## Biaxial strain in the (0001) plane required for a target strain normal to the plane in HfNb3O8 (R-3m)

This search determines the biaxial strain in the (0001) plane that gives HfNb3O8 (R-3m) a strain normal to the plane of 1.508 % within 0.300 %. Each run is a PBEsol calculation in the unnamed code. Only the following settings can be computed: -2, -1, +1 and +2 %.

Starting at +1 %, the result is -1.401 %. The next run uses -2 % and gives 3.934 %. It was chosen because the value so far is too low and a crystal that is stretched in a plane usually gets thinner across it. From a straight line through the two latest points, the target lies at about -0.6 %. At -1 %, the nearest setting, the result is 1.696 %. This run is within the tolerance. No further settings are tried.

The table below lists all runs described above in the order they were performed.

```
strain (%)  normal strain (%)
1                      -1.401
-2                      3.934
-1                      1.696
```